## Which of the crystals that contain cadmium has the wanted effective electron mass?

Here the question is which of 14 crystals that contain cadmium reaches an effective electron mass of 0.42 mₑ, within 0.01 mₑ. The candidates are calculated with PBE in VASP 6.6.1, one at a time. We begin with what is already known. Earlier calculations provide the band gap for every candidate, and these values are collected here.

| candidate | structure | band gap (eV) |
|---|---|---|
| Zn5Cd2SeS6 | R3m | 0.676 |
| Cd2SeS | P-4m2 | 0.703 |
| MgCd5Te5Se | Cm | 0.811 |
| Zn2Cd4Te3Se3 | Cm | 0.461 |
| Ca10ZnCdO12 | C2/m | 3.018 |
| Mg2ZnCdO4 | Amm2 | 1.502 |
| AlGaCdS4 | P2 | 2.401 |
| Ta2Cd2O7 | Fd-3m | 2.023 |
| MgZnCd2Te4 | Cm | 1.003 |
| Mg2Zn3Cd2HgTe8 | Cm | 0.823 |
| CdGeN2 | P2_1/c | 0.662 |
| Tl2CdSnTe4 | I-42m | 0.431 |
| MgCdSeS | Cm | 1.664 |
| Cd4Te3Se | P3m1 | 0.316 |

Among crystals that contain cadmium, earlier results show a general pattern: where the band gap is larger, the effective electron mass is mostly larger as well. This helps guide the search.

The search starts with Cd4Te3Se, which gives 0.05 mₑ. As the value falls short of the target, a crystal with a larger band gap is chosen next. This is AlGaCdS4, at 2.401 eV, and the result is 0.24 mₑ. Below the target: a larger band gap is needed, and Ca10ZnCdO12, at 3.018 eV, gives 0.42 mₑ. This matches the target within the tolerance, so this crystal is the one we were looking for.